Which of these 8 crystals that contain oxygen has an electronic permittivity of 6.679, within 0.020? Each candidate is calculated in turn, with PBE+U in the unnamed plane-wave code. Before these calculations, the structures were relaxed with PBEsol. From earlier calculations, the band gap is known for every candidate. It is listed below.

| candidate | band gap (eV) |
|---|---|
| BaTiO3 (P4mm) | 2.35 |
| CaTiO3 (P4mm) | 2.79 |
| HfTi3O8 (Amm2) | 3.20 |
| Zr3HfO8 (Amm2) | 4.15 |
| PbTiO3 (P4mm) | 2.32 |
| TiGeO3 (P4mm) | 1.76 |
| Zr2HfTiO8 (Amm2) | 3.13 |
| SrTiO3 (P4mm) | 2.40 |

For crystals that contain oxygen, a larger band gap mostly goes with a lower electronic permittivity. We use this to pick the next candidate.

The search begins with HfTi3O8, whose electronic permittivity is 5.633. Too low. Next comes a crystal with a smaller band gap, PbTiO3 (2.32 eV). Result: 6.692. That is close enough to 6.679. This crystal is the answer.